### A target band gap among crystals of four elements

Using Quantum ESPRESSO at the TPSS level, we looked for a crystal among 14 crystals of four elements whose band gap is 4.9 eV, within 0.2 eV, one calculation at a time. Relaxation of the structures had been done with r2SCAN ahead of these runs.

Known values of the mean atomic mass for the candidates are as follows.

| candidate | mean atomic mass (u) |
|---|---|
| SrTiAl2O6 (P4/mmm) | 28.5 |
| Li6BrClO2 (P4/mmm) | 18.9 |
| SrHfAl2O6 (P4/mmm) | 41.6 |
| Al3BP2N2 (P-4m2) | 22.7 |
| Ba2TaIrO6 (P4/mmm) | 74.4 |
| Al3CoNiRu (P-3m1) | 49.9 |
| ZrTi6TaSi8 (Pmm2) | 49.0 |
| ZrTiSi2O8 (P3) | 26.9 |
| RbTiCuN2 (P-4m2) | 45.0 |
| Rb12IBr10Cl (C2/m) | 82.8 |
| TaNb4CN4 (P3m1) | 62.1 |
| Sr2TaAlO6 (Fm-3m) | 47.9 |
| SrZrAl2O6 (P4/mmm) | 32.9 |
| Nb2MoCN2 (P-6m2) | 53.6 |

Earlier results for crystals of four elements suggest that the band gap is mostly smaller where the mean atomic mass is higher, and the search uses this as a guide.

1. First up is SrTiAl2O6: its band gap comes out at 0.5 eV.
2. Since the value falls short, we chose Li6BrClO2, with a lower mean atomic mass of 18.9 u, and obtained 4.8 eV.

That identifies the crystal sought, and no further candidates are needed.